**Setting the volume per atom of TaRuPb2O6 (P4/mmm) by adjustment of the pressure**

We seek the pressure at which TaRuPb2O6 (P4/mmm) attains a volume per atom of 12.346 Å³, within 0.040 Å³, using TPSS calculations in VASP. Calculations are, however, available only at 0, 5, 10 and 15 GPa, so the answer must be drawn from these settings alone.

We begin at 0 GPa, which gives 12.965 Å³.

Because pressure lowers the volume per atom, a value that is too high indicates which side of the range to explore. The next run, at 10 GPa, yields 12.367 Å³. The result lies within the tolerance, so no further runs are needed.